We search 10 crystals that contain ruthenium for one whose density of states near the Fermi level equals 0.38 states/eV per atom within 0.03 states/eV per atom. Each candidate in turn gets a calculation with r2SCAN in Quantum ESPRESSO. The crystal structures come from an earlier relaxation with PBE. Each candidate comes with a known mean atomic mass, as listed below:

```
candidate	structure	mean atomic mass (u)
ScRu	CsCl type	73.01
CoNiPdRu	Pmmm	81.28
NiPtRu2	P2/m	113.98
IrRuSi4	P4/mmm	67.61
TaRu	P4/mmm	141.01
CoRu	CsCl type	80.00
CoNiRuSi6	Imm2	43.02
Cu6PdRuN2	P4/mmm	61.68
Sr2TiRuO6	P4/mmm	42.02
NbAlRu2	P4/mmm	80.51
```

Earlier results for crystals that contain ruthenium show that those with a higher mean atomic mass mostly have a higher density of states near the Fermi level, and this guides the choice of the next candidate. For TaRu, the first candidate, the calculated density of states near the Fermi level is 0.99 states/eV per atom. The result lies above the target. We therefore turn to CoNiPdRu, whose mean atomic mass of 81.28 u is lower, and obtain 0.44 states/eV per atom. A straight line through the last two results puts the target at a mean atomic mass of about 74.76 u. Among the crystals left, ScRu comes nearest with 73.01 u, and it gives 0.86 states/eV per atom. Against the rule of thumb, ScRu takes us further from the target. The mean atomic mass does not decide the outcome alone. A lower mean atomic mass should bring the value down, so we try Sr2TiRuO6 (42.02 u) and find 0.38 states/eV per atom. The crystal thus fulfils the condition, and the search ends after four runs.